**The electronic permittivity across crystals that contain rubidium and how to hit a target**

To find which of 12 crystals that contain rubidium has an electronic permittivity of 2.57 within 0.04, we run PBE calculations in Quantum ESPRESSO 7.5, one candidate at a time. The band gap of every candidate is already known from earlier calculations. The table below collects these values.

| candidate | band gap (eV) |
|---|---|
| Rb4BrClF2 (P4/m) | 3.662 |
| Rb2PtCl6 (Fm-3m) | 1.883 |
| RbKMg2F6 (Fm-3m) | 6.933 |
| RbBrO3 (R3m) | 4.000 |
| Rb4PdPtC4 (C2/m) | 1.316 |
| CsRbSnBr6 (F-43m) | 1.321 |
| CsRbZrCl6 (F-43m) | 3.649 |
| RbMgF3 (cubic perovskite) | 6.921 |
| RbNaHI (P4mm) | 3.296 |
| CsRbMg2Cl6 (P-6m2) | 4.979 |
| CsRbPtCl6 (F-43m) | 1.938 |
| RbKHgO2 (I4mm) | 2.158 |

Among crystals that contain rubidium, earlier results indicate that the band gap and the electronic permittivity tend to move in opposite directions. This is used to guide the choice.

Our first calculation, for Rb2PtCl6, yields 3.04. Too high, so a larger band gap is called for. The next choice is RbNaHI, at 3.296 eV, and it yields 2.78. The last two results, joined by a straight line, suggest a band gap of about 4.437 eV. The closest remaining match is RbBrO3, with 4.000 eV, giving 2.68. A straight line through the last two results puts the target at a band gap of about 4.774 eV. Of the remaining candidates, CsRbMg2Cl6 (4.979 eV) comes closest, and it gives 2.60. So this crystal is the one sought, found in four runs.